Our task is to find, among 12 films that contain gallium, a crystal with an ionisation energy of 5.910 eV, within 0.040 eV. Each candidate is calculated in turn with r2SCAN, using the unnamed plane-wave code.

Each candidate's band gap is already available from earlier calculations, and the table below sets these values out.

| candidate | crystal structure | film | band gap (eV) |
|---|---|---|---|
| ScGaCu2O4(11-20) | P-3m1 | 4.6 Å | 1.05 |
| Ga4BSb2As3(11-20) | R3m | 8.0 Å | 0.75 |
| AlGaAsN(11-20) | P3m1 | 5.3 Å | 1.25 |
| GaN(110) | zinc blende | 8.0 Å | 1.89 |
| Ga2SbAs(11-20) | – | 8 Å, As at the surface | 1.04 |
| GaAgBrN(11-20) | R3m | 5.0 Å | 0.87 |
| GaInSb2(100) | Pmn2_1 | 4.5 Å | 1.26 |
| AlGa3PN3(010) | Cm | 5.0 Å | 1.71 |
| Al2GaIn3N6(010) | Cm | 10.0 Å | 1.08 |
| GaAs(10-10) | wurtzite | 7.0 Å | 1.46 |
| InGaZnO4(11-20) | R3m | 8.4 Å | 1.89 |
| GaInAsP(010) | Cm | 10.3 Å | 1.54 |

Our choice is guided by earlier results for films that contain gallium, in which a larger band gap mostly went along with a higher ionisation energy.

1. The search opens with GaAs(10-10), whose calculated ionisation energy is 5.202 eV.
2. To raise the result, a candidate with a larger band gap is selected: GaN(110) (1.89 eV), giving 5.903 eV.

The result lies close enough to the target of 5.910 eV, and this crystal is therefore the one sought.